At which biaxial strain in the (0001) plane does the minimum direct gap of Si3GeC4 (P3m1) come to 4.333 eV, within 0.005 eV? This question is answered here with HSE06@PBE calculations in GPAW 26.7.0. The geometries were not relaxed as part of these calculations, but had been relaxed beforehand with PBEsol. Only the settings -0.75, 0, +0.75 and +1.5 % were available for the runs.

The first run, at 0 %, gives 4.366 eV. Since the value is too high and a single run cannot tell which direction to move in, a second run at -0.75 % was needed, and it gives 4.385 eV. The last two runs give a straight line that meets the target at roughly +1.30 %, and the run at the closest available setting, +1.5 %, gives 4.291 eV. A linear estimate from the last two runs puts the target near +0.49 %, so I chose the nearest available setting, +0.75 %, where the result is 4.335 eV. As this falls within the allowed deviation from 4.333 eV, the search stopped here, having taken four runs in total.